### A wanted effective electron mass and where to find it among crystals of three elements

The question is which of 10 crystals of three elements has an effective electron mass of 0.80 mₑ within 0.03 mₑ. To answer it, we calculate the effective electron mass with PBEsol in Quantum ESPRESSO, taking the candidates one by one.

The following table summarises the minimum direct gap for all candidates, as obtained in earlier calculations.

```
candidate  structure  minimum direct gap (eV)
LiAgCl2       P4/mmm                     3.60
Rb2MoO4       spinel                     4.62
Ga2InP3           R3                     0.90
Sr2OsH6        Fm-3m                     2.43
Mg3Cd2O5      I4/mmm                     2.10
AgAu3O2         R-3m                     1.06
Mg3Te2S         P3m1                     1.61
Ga4As3P           Cm                     0.70
Na2HCl          R-3m                     3.98
Ga5InP6           Cm                     1.12
```

Since earlier results for crystals of three elements mostly pair a larger minimum direct gap with a larger effective electron mass, we can use the minimum direct gap to steer the search among these candidates.

Beginning with Rb2MoO4, we find an effective electron mass of 3.29 mₑ. As the last result is too high, we pick AgAu3O2, whose minimum direct gap of 1.06 eV is smaller, and find 0.78 mₑ. With this result inside the tolerance, we have found the crystal we were looking for.